The task is to find the strain along [0001] under uniaxial stress that brings the density of ScInN2 (P-6m2) to 5.574 g/cm³, within 0.006 g/cm³, with PBEsol calculations in VASP. Runs could be performed at 0, +1.2, +2.4 and +3.6 % and at no other settings.

Starting at +3.6 %, the result is 5.493 g/cm³. Since stretching a crystal usually lowers its density and the present value is too low, +2.4 % is the natural next setting. It yields 5.528 g/cm³. A straight line through the last two runs reaches the target at about +0.8 %. The nearest available setting, +1.2 %, gives 5.561 g/cm³. Since the last step fell short in the right direction, the next run goes on to 0 % and gives 5.592 g/cm³. Between the neighbouring settings 0 % and +1.2 % the value passes through the target of 5.574 g/cm³, but neither result is within the tolerance. Of the two, +1.2 % comes closest, with 5.561 g/cm³. Interpolating linearly, the target would be reached near +0.7 %.